Reaching a chosen band gap in AuPS4 (I-4) by adjusting the thickness of a film with (100) faces

For AuPS4 (I-4), the thickness of a film with (100) faces giving a band gap of 0.65 eV within 0.03 eV is sought through PBE calculations in Quantum ESPRESSO. Runs are available at 6.6, 9.8, 13.1 and 16.4 Å and at no intermediate values.

The first run, at 16.4 Å, gives 0.25 eV.

An initial calculation at the limit of the range gave a value below the target. Only settings in one direction are therefore left, and 13.1 Å follows with 0.56 eV.

Since the previous step did not go far enough, 9.8 Å is tried and returns 0.64 eV.

This lies within the tolerance of the target, so the search ends after three runs.